Among 13 crystals of space group I-4m2 that contain sulfur, we want the one that reaches a lattice parameter a of 3.8717 Å, within 0.0600 Å. We compute the lattice parameter a with WC in SIESTA 5.4.2, one crystal after another. The table gives the mean atomic mass of each candidate, which we know from the start:

\begin{tabular}{lr}
\hline
candidate & mean atomic mass (u) \\
\hline
GeSb2S4 & 63.5 \\
Hg5Se4S & 135.1 \\
GeBiSbS4 & 75.9 \\
MgZn2S3 & 41.9 \\
Zn3TeS2 & 64.6 \\
MgZn2SeS2 & 49.7 \\
Cd3TeS2 & 88.2 \\
Zn5Se4S & 67.5 \\
GaGeBiS4 & 68.5 \\
SnSeSN2 & 51.6 \\
Hg3TeS2 & 132.2 \\
MgCu2SeS2 & 49.1 \\
Cd5Se4S & 91.0 \\
\hline
\end{tabular}

We lean on a trend from earlier results. In crystals of space group I-4m2 that contain sulfur, the ones with a higher mean atomic mass mostly show a larger lattice parameter a, and that tells us where to look.

First up is Zn5Se4S. It comes out at 3.9860 Å.

The result is above the target, so we go for a lower mean atomic mass. With GeSb2S4, at 63.5 u, we get 5.4660 Å.

For GeSb2S4, the value drifts away from the target, which tells us mean atomic mass is not the only thing that counts. We carry on with the search. Since we're above the target, we try MgZn2S3, with its lower mean atomic mass of 41.9 u. It gives 3.8773 Å.

Here we find it: this is the crystal we are after.